**Targeting a prescribed minimum direct gap of Sb2Te3 (R-3m) via the biaxial strain in the (0001) plane**

Objective: the biaxial strain in the (0001) plane at which Sb2Te3 (R-3m) has a minimum direct gap of 0.215 eV, to within 0.010 eV. Method: r2SCAN+D3(BJ) as implemented in VASP 6.6.1. Calculations are available only at the following settings: -2, -1, 0, +1 and +2 %.

The search starts at 0 %, giving 0.287 eV. Too high. To determine the trend, a second run is made at -1 %, yielding 0.350 eV. From a straight line through the last two runs, the target lies at about +1.1 %. The run at +1 %, the closest available setting, gives 0.217 eV. The target of 0.215 eV is thus reached within tolerance after three runs.